The question addressed here is which share of Te replaced by Se gives CdSnPbTe3 (Cm) a lattice parameter c of 8.3318 Å, to within 0.0200 Å. Runs are carried out with PBEsol in VASP. The available runs are restricted to 0, 33.3, 66.7, 83.3 and 100 %.

The search begins at 33.3 %, where the value is 8.7401 Å. Too high so far. A second run, needed to establish the direction, is made at 66.7 % and returns 8.5132 Å. Fitting a straight line to the last two results puts the target at roughly 93 %. The closest setting that can be used is 100 %, and it gives 8.3366 Å. This falls within tolerance, so the search is complete after three runs.